# Effective electron mass across crystals that contain cadmium

We look for a crystal among 10 crystals that contain cadmium with an effective electron mass of 0.55 mₑ. A deviation of up to 0.02 mₑ is accepted. Each candidate is calculated separately with VASP at the PBEsol level.

Earlier calculations give the band gap of each candidate. The table below lists them.

| candidate | band gap (eV) |
|---|---|
| Mg3CdF8 (Cmmm) | 4.8 |
| MgCdSn2O6 (Pmn2_1) | 1.6 |
| Mg2Cd2TeSe3 (P3m1) | 0.9 |
| ZnCdPbSe3 (P3m1) | 0.9 |
| In2CdGeO6 (R3) | 1.0 |
| Mg2Cd2TeSeS2 (Pm) | 0.8 |
| Zn3CdTe4 (P3m1) | 0.9 |
| Cd5Te4Se (I-4m2) | 0.5 |
| Cd6TeSe5 (R3) | 0.5 |
| Cd4TeS3 (P-43m) | 0.6 |

Among crystals that contain cadmium, a larger band gap mostly goes with a larger effective electron mass. This comes from earlier results. It helps us pick the next candidate. Candidate 1 is MgCdSn2O6. It gives 0.21 mₑ. This is too low. So we pick a crystal with a larger band gap: Mg3CdF8, at 4.8 eV. It gives 0.56 mₑ. This crystal meets the target of 0.55 mₑ within the tolerance. We stop here, after two runs.